**How the density of PbS (rock salt) depends on pressure**

I ran r2SCAN in the unnamed plane-wave code to find the pressure at which PbS (rock salt) reaches a density of 10.0 g/cm³. The tolerance was 0.1 g/cm³. The settings available to me are -2, -1, 0, 0.9, 2.1, 4.5, 9, 22.5 and 30 GPa, and nothing in between.

Starting at 0.9 GPa, I got 7.6 g/cm³. Right now the value is too low. Since pressure raises the density, I moved to 4.5 GPa. The value there is 8.0 g/cm³. From the last two runs, a linear estimate gives about 22.50 GPa. The closest available choice is 22.5 GPa. The result there is 9.4 g/cm³. Drawing a straight line through the last two points puts the target near 30.21 GPa. The nearest setting I can use is 30 GPa. It gives 9.9 g/cm³. This one is within the tolerance. The search is finished.